The aim is to find the biaxial strain in the (001) plane at which K4Ag2BiAs (Amm2) has a density of 4.158 g/cm³ (within 0.010 g/cm³), using PET-MAD-S 1.6+D3(BJ) calculations carried out with UPET 0.3.1. Runs are restricted to -1.5, 0, +1.5 and +3 %.

Starting at +1.5 %, the calculation yields 4.230 g/cm³.

So far the result is too high, and stretching a crystal usually lowers its density. The search therefore moves to +3 %, where the value is 4.156 g/cm³.

That is close enough to 4.158 g/cm³, and the search concludes after two runs.